## Screening crystals that contain nitrogen for a target Debye temperature

Among 10 crystals that contain nitrogen, the aim is a Debye temperature of 526.34 K (tolerance 9.00 K). Candidates are calculated one by one using SevenNet-l3i5 in SevenNet 0.13.0.

Earlier calculations give the volume per atom of each candidate:

```
candidate  structure  volume per atom (Å³)
Nb3Al3N8          Pm                13.693
TaNbCN            C2                11.382
ZrCr3N4         R-3m                 9.654
Lu2YAlN4         R3m                12.532
Zr2HfNbN4      I-4m2                11.793
TaNbN           P3m1                13.748
MgRuN2           R3m                12.698
HfCrCN           R3m                10.537
In3AsN2         P3m1                19.692
Ti4CrN5         I4/m                 9.477
```

For crystals that contain nitrogen, a lower Debye temperature has mostly been found together with a larger volume per atom, and the selection relies on this.

The first candidate is TaNbN, with a Debye temperature of 383.10 K. The result falls short of the target. We turn to HfCrCN, whose volume per atom is smaller at 10.537 Å³, and obtain 374.32 K. HfCrCN departs from the rule of thumb, as its result lies further from the target. Factors beyond volume per atom play a role. To raise the result, the search moves to a smaller volume per atom with Ti4CrN5 (9.477 Å³), which gives 704.39 K. A straight line through the last two results puts the target at a volume per atom of about 10.049 Å³. Of the remaining candidates, ZrCr3N4 comes nearest (9.654 Å³) and gives 529.62 K. This is the crystal sought, and the search ends after four runs.